This section looks for the biaxial strain in the (0001) plane that gives SnBi4Te7 (P-3m1) a band gap of 0.630 eV, allowing a tolerance of 0.010 eV. The calculations were carried out with GLLB-SC in GPAW. All structures had first been relaxed with rev-vdW-DF2, and these relaxed structures were then used for the calculations. Because the available runs cover just 0, +1.2, +2.4 and +3.6 %, the question can only be answered to the resolution of these settings.

The search began with a run at 0 %, giving 0.711 eV.

The first run used the setting at one end of the available range, and the value it gave was too high. This meant that only the settings on one side of it were left to try, so the next run used +2.4 %, which gave 0.554 eV.

A straight line through the last two runs reaches the target at about +1.2 %. The nearest available setting is +1.2 %, which gives 0.631 eV.

Since this is within the tolerance, the search stopped at this point, having taken three runs.